At which biaxial strain in the (001) plane does the mean nearest-neighbour distance of Si3GeSn2 (Imm2) come to 2.4741 Å, within 0.0020 Å? This is determined from MACE-MPA-0 calculations carried out in MACE 0.3.16. Only the settings -2, -1, 0, +1 and +2 % are accessible to the calculations.

At +2 %, the first calculation yields 2.4979 Å.

The current value is too high. It is known that stretching a crystal usually moves its atoms apart. The search therefore moves to 0 %, which yields 2.4810 Å.

The straight line through the two most recent results meets the target at roughly −0.8 %. At −1 %, the nearest setting that can be used, the calculation gives 2.4728 Å.

The target, 2.4741 Å, is thus reached within the tolerance after three runs.